### Which share of Ag replaced by Au gives the wanted volume per atom for AlAgO2 (P6_3/mmc)

At which share of Ag replaced by Au does the volume per atom of AlAgO2 (P6_3/mmc) equal 11.038 Å³, within 0.006 Å³? Calculations with PBEsol in VASP 6.6.1 settle it. The search is limited to 0, 25, 50, 75 and 100 %. Runs cannot be made at any other setting.

First run: at 50 %, the value is 11.011 Å³. The result lies below the target. A second setting is needed to see the trend. At 25 %, the value is 10.982 Å³. A linear estimate from the last two runs points to about 73 %. The closest setting that can be used is 75 %. The result there is 11.040 Å³. The target is met. The search ends here, after three runs.